### Identifying, among crystals that contain lead, a crystal of given band gap

This search looks for a crystal with a band gap of 1.96 eV, within 0.08 eV, among 12 crystals that contain lead. Each candidate is calculated separately with r2SCAN+rVV10 as implemented in the unnamed plane-wave code. The candidates and their volume per atom, known from earlier calculations, are as follows.

\begin{tabular}{lr}
\hline
candidate & volume per atom (Å³) \\
\hline
KLi3PbO4 (P-1) & 12.1 \\
SnPb3Se4 (C2/m) & 31.0 \\
TaInPb2O6 (P4/mmm) & 13.7 \\
Pb3SeS2 (I4/mmm) & 27.2 \\
BaTa2Al2Pb3O12 (I4mm) & 12.3 \\
HfAl2PbO6 (P4/mmm) & 10.1 \\
Pb2Te5SeC (P3m1) & 28.9 \\
Pb3O4 (Pbam) & 16.5 \\
Si3SnPbC3 (P3m1) & 16.0 \\
Pb3SeS2 (Immm) & 27.1 \\
TaNbAl2Pb4O12 (I4/mmm) & 12.1 \\
HgPbS2 (P-6m2) & 32.1 \\
\hline
\end{tabular}

Earlier results for crystals that contain lead show that those with a larger volume per atom mostly have a smaller band gap. This guides the choice of candidates. Pb3SeS2 (I4/mmm) is calculated first. Its band gap is 0.54 eV. As the result lies below the target, TaInPb2O6 is chosen next for its smaller volume per atom of 13.7 Å³. It yields 1.88 eV. This meets the target within the tolerance, and the crystal sought is thus identified.